Target: a density of states near the Fermi level of 0.708 states/eV per atom (within 0.020 states/eV per atom) for AlRe3 (Fm-3m). The share of Re replaced by V is varied and each setting is calculated with WC in FLEUR. The crystal structures were relaxed beforehand with PBEsol. The entries for this crystal cover 0, 33.3, 66.7 and 100 % and no other settings.

The search begins at 66.7 % with a result of 1.140 states/eV per atom. Too high so far. A second run at 33.3 % fixes the direction and gives 0.899 states/eV per atom. A straight line through the last two runs reaches the target at about 7 %. The nearest available setting, 0 %, gives 0.696 states/eV per atom. The result meets the target of 0.708 states/eV per atom within the tolerance. The search is complete.